# Finding a crystal with a set minimum direct gap among crystals that contain silicon

The question is which of 13 crystals that contain silicon has a minimum direct gap of 3.8 eV, within 0.2 eV. The minimum direct gap is calculated with MS2 in VASP, one candidate at a time. The calculations used structures relaxed earlier with PBEsol. The table lists the known mean atomic mass of each candidate.

| candidate | structure | mean atomic mass (u) |
|---|---|---|
| BaTlSiH | P3m1 | 92.7 |
| SiO2 | rutile | 20.0 |
| TiSiO4 | C2 | 23.3 |
| TiSiO4 | Fmmm | 23.3 |
| TiSi3C4 | P-4m2 | 22.5 |
| Si4SnC5 | I-4 | 29.1 |
| MoSi2 | P6_222 | 50.7 |
| SnSiO4 | P2 | 35.1 |
| Os4Si3Ge | R3 | 114.7 |
| Mg2TiSiO6 | R3 | 22.1 |
| Si3Ge2Sn | Imm2 | 58.0 |
| Si3Ge | Imm2 | 39.2 |
| SiGe3 | P3m1 | 61.5 |

Earlier results for crystals that contain silicon show a trend. Those with a higher mean atomic mass mostly have a smaller minimum direct gap. This guides the choice of candidates.

First, BaTlSiH is tried. Its minimum direct gap is 0.2 eV.

The result falls short. The search moves to a lower mean atomic mass. The candidate is SnSiO4, at 35.1 u. The result is 3.1 eV.

The target should lie near a mean atomic mass of 21.2 u, by a straight line through the last two results. Mg2TiSiO6 has 22.1 u, the nearest value left. The calculation gives 3.9 eV.

The condition is fulfilled by this crystal. No further candidates are examined.